# Crystals of space group R3 selected by effective hole mass

Among 15 crystals of space group R3, one with an effective hole mass of 1.70 mₑ within 0.10 mₑ is sought. Candidates are calculated one after another using PBEsol in VASP 6.6.1.

From earlier calculations, the candidates have the following values of band gap.

```
candidate,band gap (eV)
Al2Ga5BiO12,2.1
Y4AlGaN6,2.0
LaLuYAlO6,4.0
MgZn5Se6,1.4
HfZnGeSnO6,1.9
LiPb2BiO6,0.8
Cd2GeSnO6,0.8
AlIn2N3,0.6
LaFeSb2O6,1.0
Al2SiSnO6,2.0
ScAl2Ga5O12,3.5
Na2Li2Ta3NbO12,3.2
TiZnSb2S6,0.7
Os4Si3Ge,0.4
LiSn2BiO6,2.0
```

Earlier calculations on crystals of space group R3 indicate that band gap and effective hole mass mostly rise together: a larger band gap usually accompanies a larger effective hole mass. The candidates are chosen accordingly.

Calculated first, Na2Li2Ta3NbO12 has an effective hole mass of 2.56 mₑ. Since the result is too high, Al2Ga5BiO12 is chosen next for its smaller band gap (2.1 eV). Its calculation yields 2.82 mₑ. Against the expected trend, Al2Ga5BiO12 gives a result further from the target. The band gap is evidently not the only factor, and the search goes on. A result above the target calls for a crystal with a smaller band gap. The next candidate, TiZnSb2S6 (0.7 eV), gives 0.57 mₑ. A straight line through the last two results places the target at a band gap of about 1.4 eV. Of the remaining candidates, MgZn5Se6 comes closest (1.4 eV) and gives 0.30 mₑ. The result for MgZn5Se6 moved away from the target, contrary to the rule of thumb, so the band gap does not determine the outcome alone. The search continues. Since the result is too low, Al2SiSnO6 is chosen next for its larger band gap (2.0 eV). Its calculation yields 1.72 mₑ. The result matches the target of 1.70 mₑ within the tolerance, so this is the crystal that was looked for.